The goal is a density of 5.862 g/cm³ for Lu2YF9 (P-3m1), within 0.007 g/cm³. We look for the strain along [11-20] under uniaxial stress that gives it. The runs use SevenNet-l3i5 in SevenNet 0.13.0. Nothing between the listed points is computed. The available settings are 0, +1, +2 and +3 %.

The search begins at 0 %, which gives 5.914 g/cm³.

The value came out too high. What we know is that stretching a crystal usually lowers its density. So +1 % is the sensible next step. It gives 5.881 g/cm³.

Draw a straight line through the last two runs. It hits the target at about +1.6 %. The nearest setting we can use is +2 %, and it gives 5.848 g/cm³.

So no available setting meets the target of 5.862 g/cm³. The neighbours +1 % and +2 % bracket it. Both results miss the tolerance. The nearer one is +2 %, giving 5.848 g/cm³. A linear estimate puts the target at about +1.6 %.